There are 11 crystals that contain cobalt to choose from. We want a Fermi velocity of 2.43 ×10⁵ m/s, with a tolerance of 0.04 ×10⁵ m/s. GPAW computes one candidate at a time with revPBE. The structures used here come from a relaxation with PBE. We already know the mean atomic mass of every candidate. The table lists these values.

```
candidate  structure  mean atomic mass (u)
InCo2Sb        P-6m2                  88.6
TiVCo2          Pmm2                  54.2
FeCo2Pd         P4mm                  70.0
GaFe2Co       P4/mmm                  60.1
InFe2Co       P4/mmm                  71.4
TiCoCu2         Pmmm                  58.5
MnCo2Pd         P4mm                  69.8
FeCoPt2        F-43m                 126.2
AlFe2Co       P4/mmm                  49.4
Co2Cu         P4/mmm                  60.5
Fe2CoSi       P4/mmm                  49.7
```

We limit the rule to crystals that contain cobalt. For these, earlier results show that a higher mean atomic mass mostly means a higher Fermi velocity. The next candidate is chosen accordingly. GaFe2Co is calculated first. Its Fermi velocity is 2.36 ×10⁵ m/s. The value is too low. We choose MnCo2Pd, whose mean atomic mass is higher, at 69.8 u. It returns 3.14 ×10⁵ m/s. The linear estimate from the last two results is a mean atomic mass of about 61.0 u. The closest remaining candidate is Co2Cu, with 60.5 u. Its result is 2.41 ×10⁵ m/s. This matches the target of 2.43 ×10⁵ m/s. The crystal sought is found after three runs.